### In search of the right pressure: the longitudinal speed of sound of YB2 (P6/mmm)

Calculations with PET-OMAD-S, performed in UPET 0.3.1, are used to locate the pressure at which YB2 (P6/mmm) has a longitudinal speed of sound of 8.39 km/s, within 0.02 km/s. Calculations are available only at the following settings: 0, 4, 8 and 12 GPa.

The first run, at 0 GPa, gives 8.11 km/s. The search began at the very edge of the available settings, and that first result fell short. The next step was therefore 8 GPa, and it produced 8.39 km/s. This meets the target within the tolerance, and two runs were needed in all.